Among 12 crystals of space group I-4, one with a maximum zone-centre phonon frequency without LO shift of 321.19 cm⁻¹, within 20.00 cm⁻¹, is sought. Calculations with PET-OMat-S in UPET are run one candidate at a time. Earlier calculations report the volume per atom for all candidates. The values are collected in the following table.

| candidate | volume per atom (Å³) |
|---|---|
| Si4SnC5 | 11.5 |
| Si9Sn | 21.6 |
| Cu2ZnSnS4 | 20.3 |
| LiIn2AgTe4 | 34.6 |
| Si9Ge | 20.7 |
| Mg2SiSnN4 | 12.5 |
| LiPbBO4 | 12.2 |
| AlGaCu2Te4 | 28.1 |
| Hf2NbVO8 | 11.0 |
| AlGa4P5 | 20.9 |
| GaCu2BiSe4 | 25.4 |
| TlFeAg2S4 | 23.6 |

Earlier results for crystals of space group I-4 show a trend. Those with a larger volume per atom mostly have a lower maximum zone-centre phonon frequency without LO shift. We use this to guide the choice.

We start with AlGaCu2Te4, which gives 291.76 cm⁻¹. This is under the target. Next is TlFeAg2S4, with a smaller volume per atom of 23.6 Å³. The result is 314.85 cm⁻¹. This crystal meets the target. The search took two runs.